### A search of crystals that contain tin for a target band gap

In this example we ask which of 11 crystals that contain tin has a band gap of 0.505 eV, within 0.080 eV. The band gap is calculated for one candidate at a time, using rev-vdW-DF2 in CP2K. All structures had been relaxed beforehand, using PBEsol.

We already know the mean atomic mass of all candidates. It is listed below.

```
candidate     structure  mean atomic mass (u)
Sc2CuSn           F-43m                  68.0
Si2SnO6              C2                  30.1
Mg2Sn2SeS3           Pm                  57.6
Si2SnPbC2          P3m1                  67.7
Sn4P4I3Br            Cm                  88.3
Ge4Sn3Te3Se4        R3m                  96.1
SiSnPbC            Pmm2                  91.5
CuAg2Sn          P2_1/m                  99.5
MgSnN2             R-3m                  42.8
Zn3Pt10Sn3         Amm2                 156.4
Cu6MoSnS8            Pm                  53.3
```

Among crystals that contain tin, a higher mean atomic mass has mostly gone together with a smaller band gap in earlier results. This helps us decide which candidate to try next. The first candidate is Zn3Pt10Sn3, with a calculated band gap of 0.000 eV. The result falls short of the target. Following the rule of thumb, we move to a lower mean atomic mass and calculate CuAg2Sn, whose mean atomic mass is 99.5 u. The result is 0.000 eV. This is too low, so we next choose a crystal with a lower mean atomic mass: Sn4P4I3Br, whose mean atomic mass is 88.3 u. It gives 0.350 eV. We are below the target, so we look for a lower mean atomic mass. The choice falls on Sc2CuSn, with 68.0 u, which gives 0.000 eV. The value for Sc2CuSn lies further from the target than before, so the mean atomic mass cannot be the only consideration. We nevertheless continue with the search. Since the value is too low, the next candidate should have a lower mean atomic mass. We take Mg2Sn2SeS3 (57.6 u) and find 0.521 eV. This is the crystal we were looking for, and the search ends here after five runs.